Strain along [0001] under uniaxial stress required for a specified minimum direct gap in LiNbCl6 (R-3)

The task is to determine the strain along [0001] under uniaxial stress that brings the minimum direct gap of LiNbCl6 (R-3) to 2.11 eV within 0.01 eV. All runs use PBEsol in VASP. The set of permitted settings is -2.4, -1.6, -0.8 and 0 %. Runs outside this set are not possible.

Starting at 0 %, the calculation gives 2.19 eV.
Result of the first run, made at an extreme setting: too high. This leaves settings on one side only. -0.8 % is run next and gives 2.15 eV.
Drawing a straight line through the last two points puts the target near -1.60 %. The run at -1.6 %, the closest available setting, gives 2.12 eV.
The result meets the target of 2.11 eV within tolerance. The search ends after three runs.